**Search for the share of Ga replaced by In that yields a specified density in AlGa4As4P (Imm2)**

Calculations with PET-OMat-S, performed in UPET, are used to find the share of Ga replaced by In that brings the density of AlGa4As4P (Imm2) to 4.769 g/cm³ within 0.020 g/cm³. Only the settings 0, 25, 50, 75 and 100 % could be sampled in the runs.

At 100 %, a value of 4.917 g/cm³ is obtained.

A value that was too high was obtained at the extreme setting used first, so that only one side of the range was left to be searched. The calculation with 50 % gave 4.774 g/cm³.

This is within the tolerance of the target, 4.769 g/cm³, and the search was ended after two runs.